A target density among crystals that contain aluminium

So here's the problem: of 10 crystals that contain aluminium, which one has a density of 4.562 g/cm³, to within 0.200 g/cm³? We'll compute the density one candidate at a time, with r2SCAN+rVV10 in VASP. Here's the mean atomic mass of each candidate, known before we start.

| candidate | structure | mean atomic mass (u) |
|---|---|---|
| Al2B2AsN3 | P-6m2 | 24.1 |
| TiNbAl2 | P4/mmm | 48.7 |
| Y2Al3Fe | R-3m | 52.4 |
| Al2GaBi3 | Imm2 | 125.1 |
| AlBP2 | P-4m2 | 24.9 |
| Ti3AlC2 | P6_3/mmc | 32.4 |
| SrLaAlO4 | I4mm | 45.4 |
| Al2SeS | P-6m2 | 41.2 |
| Al3As2P | I-4m2 | 43.6 |
| AlAg | P4/mmm | 67.4 |

Earlier results for crystals that contain aluminium show that those with a higher mean atomic mass mostly have a higher density. That gives us a way to choose the next candidate. First we calculate Al2GaBi3. The result is 6.543 g/cm³. Since that's too high, we look for a lower mean atomic mass. For AlAg the mean atomic mass is 67.4 u, and the result is 6.873 g/cm³. The rule of thumb doesn't hold for AlAg: the result got further from the target, so other things matter besides the mean atomic mass. Since that's too high, we look for a lower mean atomic mass. For AlBP2 the mean atomic mass is 24.9 u, and the result is 2.626 g/cm³. A straight line through the last two results puts the target at a mean atomic mass of about 44.3 u. Of the crystals left, Al3As2P comes nearest with 43.6 u, and it gives 3.305 g/cm³. The value is below the target, so we move to Y2Al3Fe, with its higher mean atomic mass of 52.4 u. It gives 4.522 g/cm³. This result falls within the tolerance, which makes this crystal the one being looked for.